Setting the mean nearest-neighbour distance of Si2Ge3Sn3 (Cm) through the pressure

Calculations with PBE in the unnamed plane-wave code are used to find at which pressure the mean nearest-neighbour distance of Si2Ge3Sn3 (Cm) comes to 2.4673 Å, within 0.0030 Å. The available settings are 0, 1.5, 3 and 4.5 GPa. No other settings can be run.

We start at 0 GPa. The result is 2.5249 Å. The last result is too high, and pressure usually brings the atoms closer together. The next setting is 3 GPa. It yields 2.4835 Å. A straight line through the last two runs reaches the target at about 4.2 GPa. The nearest available setting is 4.5 GPa. It gives 2.4658 Å. The target is met within the tolerance, and the search is complete.